# Tuning the mean nearest-neighbour distance of SiGe (P-6m2) by biaxial strain in the (10-10) plane

This search concerns SiGe (P-6m2): which biaxial strain in the (10-10) plane gives a mean nearest-neighbour distance of 2.365 Å, within 0.002 Å? Each run is a Tersoff calculation in LAMMPS. The settings available for the runs are -1.5, -0.75, 0, +0.75 and +1.5 %, and no others.

Run one is at 0 %. It gives 2.387 Å.

Our value is too high, and stretching a crystal usually moves its atoms apart. The search therefore moves to −0.75 %, where we get 2.376 Å.

A straight line through the last two runs reaches the target at about −1.50 %. The nearest available setting is −1.5 %, which gives 2.365 Å.

That is within the tolerance, and the search ends after three runs.